We run UPET 0.3.1 with PET-OMat-S at several values of the biaxial strain in the (010) plane until the density of MnFeCo3Pd3 (P2/m) lies within 0.01 g/cm³ of 9.43 g/cm³. Runs are possible only at 0, +1.5, +3 and +4.5 %, and the search therefore stays within this set.

The first run, at 0 %, gives 9.58 g/cm³. So far the value is too high. We know that stretching a crystal usually lowers its density. The next run therefore uses +3 % and returns 9.43 g/cm³. This is close enough to the target of 9.43 g/cm³, and the protocol ends after two runs.